Nitrogen-doped crystals screened for substitution energy

We look for a substitution energy of 4.94 eV, within 0.07 eV, among 8 nitrogen-doped crystals. Each candidate gets its own SevenNet-l3i5+D3(BJ) calculation in SevenNet.

Below are the candidates with their change in volume per atom, taken from earlier calculations.

```
candidate,crystal structure,defect,change in volume (%)
Ca3PbO,Pm-3m,"N-doped, cell of 35 atoms",-0.03
La2O3,C2/m,"N-doped, −1% biaxial strain in the (11-20) plane, cell of 30 atoms",0.39
SnSiO4,Cmmm,"N-doped, cell of 24 atoms",0.17
MgZnGe2O6,R3,"N-doped, cell of 40 atoms",0.66
Si2SnC3,Imm2,"N-doped, cell of 30 atoms",-0.80
HgO,Pnma,"N-doped, cell of 32 atoms",-1.47
Sb2O5,Cmcm,"N-doped, cell of 42 atoms",0.29
MgZnO2,R-3m,"N-doped, cell of 32 atoms",-0.23
```

We rely on a trend seen in nitrogen-doped crystals. There, the substitution energy is mostly higher when the change in volume per atom is larger. The trend applies only to nitrogen-doped crystals.

The first candidate is N-doped Ca3PbO. Its substitution energy comes out at 3.49 eV. Too low. Next comes N-doped La2O3, whose change in volume per atom is larger at 0.39 %. Its result is 5.08 eV. A linear estimate from the last two results points to a change in volume per atom of about 0.35 %. The closest candidate left is N-doped Sb2O5, with 0.29 %. Its result is 3.76 eV. The range from 0.29 % to 0.39 % is where the wanted change in volume per atom should lie. That range follows from the results so far and the rule that guided the search. It contains no untried candidate. The closest result was 5.08 eV, for N-doped La2O3. The search ends here without a match.